Search of crystals of space group Cm for a wanted maximum zone-centre phonon frequency without LO shift

The question is which of 12 crystals of space group Cm has a maximum zone-centre phonon frequency without LO shift of 649.2 cm⁻¹, within 20.0 cm⁻¹. The maximum zone-centre phonon frequency without LO shift is calculated with PET-OMat-S in UPET, one candidate at a time. The mean atomic mass is already known for every candidate, as listed below.

```
candidate     mean atomic mass (u)
Co4Ni2Ru                     64.88
GaAuHg2Se3S                 117.11
KBaAl2Au2                   104.06
MgCu5S6                      44.53
Ga3In3As2N4                  63.29
Ga5In2Sb5As2                 95.49
Al2GaIn3N6                   46.02
ScAl4GaN6                    25.55
Al4GaAsP4                    37.65
Ta5Nb5Ge6                   112.82
Y2Sc2AlN5                    36.47
Mg5HgTe5S                    82.68
```

The choice is guided by a trend seen in earlier results for crystals of space group Cm: a higher mean atomic mass mostly goes with a lower maximum zone-centre phonon frequency without LO shift. For Ta5Nb5Ge6, the first candidate, the calculation gives 314.8 cm⁻¹. The value falls short, so the choice falls on Ga3In3As2N4, which has a lower mean atomic mass of 63.29 u. It gives 560.6 cm⁻¹. Based on a straight line through the previous two results, a mean atomic mass of about 45.44 u should do it. That makes Al2GaIn3N6 (46.02 u) the best choice left, and it gives 683.3 cm⁻¹. Unfortunately the search came up empty. What I have so far, combined with the rule used to pick candidates, says the wanted mean atomic mass lies between 46.02 u and 63.29 u. None of the untried candidates falls in that range. Closest was Al2GaIn3N6, at 683.3 cm⁻¹.